### Which of the crystals that contain molybdenum has the wanted formation energy

The question was which of these 11 crystals that contain molybdenum has a formation energy of −0.29 eV/atom, give or take 0.03 eV/atom. I ran the candidates one by one with PBEsol in VASP 6.6.1.

Here is the mean nearest-neighbour distance of each candidate from earlier calculations.

| candidate | mean nearest-neighbour distance (Å) |
|---|---|
| FeMoBiP (P3m1) | 2.418 |
| MoSnS4 (I-4) | 2.274 |
| Nb2W2Mo3 (R3m) | 2.688 |
| Ti2WMoSi8 (C222) | 2.504 |
| TaAl2W3Mo2 (C2) | 2.559 |
| MoSiN2 (P4/mmm) | 2.122 |
| Ta2InMo (Heusler) | 2.840 |
| MoSiN2 (R-3m) | 1.996 |
| Ni2MoSi3 (R3m) | 2.318 |
| CoIrMo2 (P3m1) | 2.591 |
| Mg2MoIN2 (P-6m2) | 2.316 |

I chose by mean nearest-neighbour distance. In earlier results for crystals that contain molybdenum, crystals with a larger mean nearest-neighbour distance mostly have a higher formation energy.

1. I started with TaAl2W3Mo2, which gave −0.16 eV/atom.
2. The value was too high, so the next candidate needed a smaller mean nearest-neighbour distance. FeMoBiP has 2.418 Å. Its result was −0.03 eV/atom.
3. The result for FeMoBiP moved away from the target, against the rule of thumb. So mean nearest-neighbour distance isn't all that counts. I carried on with the search. Since the result is too high, I chose a crystal with a smaller mean nearest-neighbour distance next, namely MoSnS4 (2.274 Å), and it gives −0.29 eV/atom.

That matches −0.29 eV/atom within the tolerance. This is the one. It took three runs.